Goal for AlGaF6 (R-3): find the biaxial strain in the (0001) plane that gives a band gap of 5.751 eV, to within 0.008 eV. Runs are done in FLEUR MaX-R8.1 at the PBE level. Runs can be done only at 0, +0.75, +1.5 and +2.25 %.

The first setting tried is 0 %, which gives 5.799 eV.

Too high on the first run, which already used an extreme setting. The remaining choices all lie on one side. Trying +1.5 %: 5.692 eV.

A straight line through the last two runs reaches the target at about +0.67 %. The nearest available setting is +0.75 %, which gives 5.747 eV.

This meets the target of 5.751 eV. Search ends.